Using HSE06 in VASP 6.6.1, we calculate the formation energy of 13 crystals that contain tantalum one at a time until we find one at -3.160 eV/atom, within 0.100 eV/atom.

The candidates and their known mean atomic mass are listed in the table.

```
candidate	mean atomic mass (u)
TaNbAs2 (Imm2)	106
Sr2TaAlO6 (Fm-3m)	48
Ba2LaTaO6 (R-3)	69
Ta2O5 (C2/c)	63
TaIrSi (half-Heusler)	134
NaTaO2 (P6_3/mmc)	59
LiTa2AgO6 (R3)	57
SrTaNO2 (P4mm)	63
ScTaO4 (P2/c)	48
BaTaNO2 (P4mm)	73
TaC (zinc blende)	96
TaVBi2O8 (I-4m2)	65
TaAgO3 (R-3c)	67
```

A useful guide comes from earlier results for crystals that contain tantalum: where the mean atomic mass is higher, the formation energy is mostly higher as well. The search begins with TaAgO3, with a formation energy of -2.122 eV/atom. Too high. We therefore moved to a lower mean atomic mass and took Sr2TaAlO6, with 48 u. It yields -3.211 eV/atom. Sr2TaAlO6 gives -3.211 eV/atom, which meets the target, so the search is complete after two runs.